Screening crystals of four elements for a target volume per atom

Which of 12 crystals of four elements has a volume per atom of 14.3 Å³ within 0.7 Å³? Volume per atom is calculated one candidate at a time with PBE in VASP 6.6.1.

Candidates and their known mean atomic mass:

| candidate | mean atomic mass (u) |
|---|---|
| In2Au3SnBi3 (P3m1) | 174 |
| AlIn4As2P3 (R3m) | 73 |
| Cd2SeSO8 (C2/m) | 39 |
| Sc8AlInN10 (P-1) | 32 |
| SrHoNiAs2 (Cmc2_1) | 92 |
| Cs3SbAsI9 (P3m1) | 124 |
| CeNi2SiGe (I4mm) | 72 |
| HfCrCN (P4/mmm) | 64 |
| TiInH2O4 (Pm) | 29 |
| TiPbSO2 (P4/mmm) | 64 |
| La2MgCdAg4 (P4/mmm) | 106 |
| MnFe2CoNi8 (P4/mmm) | 58 |

In earlier results for crystals of four elements, mean atomic masses and volumes per atom mostly rise together: a higher mean atomic mass usually means a larger volume per atom. This guides the choice.

Starting with In2Au3SnBi3: volume per atom 27.5 Å³.

Above the target, so a lower mean atomic mass is tried next. Cs3SbAsI9, at 124 u, gives 47.5 Å³.

Contrary to the rule of thumb, Cs3SbAsI9 moved the result away from the target. Something besides mean atomic mass matters here. The search goes on. Since the result is too high, TiInH2O4 is chosen next for its lower mean atomic mass of 29 u. It yields 9.7 Å³.

A straight line through the last two results puts the target at a mean atomic mass of about 41 u. Nearest among those left is Cd2SeSO8 (39 u), giving 14.5 Å³.

Match found after four runs: this crystal meets 14.3 Å³ within tolerance.